The aim here is to find the strain along [100] under uniaxial stress at which La2ScAlO6 (I4/m) has a band gap of 3.38 eV, give or take 0.01 eV, using calculations with PBEsol in VASP. The choice is limited, as the calculations can be carried out only at -2, -1, 0, +1 and +2 %.

Starting at 0 %, we obtain 3.45 eV. Too high, then. Since one result says nothing about the direction of change, a further run follows at +2 %, producing 3.54 eV. A straight line through the last two runs reaches the target at about -1.6 %. The nearest available setting is -2 %, which gives 3.38 eV. The result is within the tolerance, so the search finishes after three runs.